### YSc2In3N6 (C2/m): matching a target volume per atom by adjusting the strain along [010] under uniaxial stress

Using UPET 0.3.1 with PET-OMAD-S, we search for the strain along [010] under uniaxial stress at which YSc2In3N6 (C2/m) has a volume per atom of 12.547 Å³, to within 0.007 Å³. Runs can be done at -0.8, 0, +0.8 and +1.6 %, but not at any setting in between or beyond.

At 0 %, the first result is 12.447 Å³. The value we have is too low, and we know that stretching a crystal usually gives it more volume. That points us to +1.6 %. This run gives 12.549 Å³. That is close enough to the target of 12.547 Å³, so the search ends after two runs.